## Finding a suitable formation energy among crystals of space group P-1

We ask which of 13 crystals of space group P-1 has a formation energy of -0.4609 eV/atom, within 0.1000 eV/atom. The formation energy is calculated with PBE in VASP 6.6.1, one candidate at a time. For each candidate, the table below lists the volume per atom obtained in earlier calculations.

| candidate | volume per atom (Å³) |
|---|---|
| Al2SnO5 | 11.0 |
| Sc2AlGaN4 | 10.4 |
| Li3MnGe4 | 16.5 |
| SrAs2H4O8 | 12.4 |
| KInBP2HO9 | 12.6 |
| ZrTi2SiO8 | 10.6 |
| Pb4AsTe2Br | 33.8 |
| CsRbLu2Se4 | 30.9 |
| HfTiTaNbO8 | 12.0 |
| AgGeF6 | 14.4 |
| Mn3PdSb12 | 25.9 |
| TaBi3O7 | 15.3 |
| ScAlBr2Cl4 | 25.0 |

Within crystals of space group P-1, earlier results link a larger volume per atom to a higher formation energy in most cases, which offers a guide for the search.

Starting with ScAlBr2Cl4, we obtain a formation energy of -1.6087 eV/atom. This is too low, so a crystal with a larger volume per atom is chosen next: Pb4AsTe2Br, with a volume per atom of 33.8 Å³. It gives -0.4195 eV/atom. This crystal is therefore the one being looked for, and the search stops.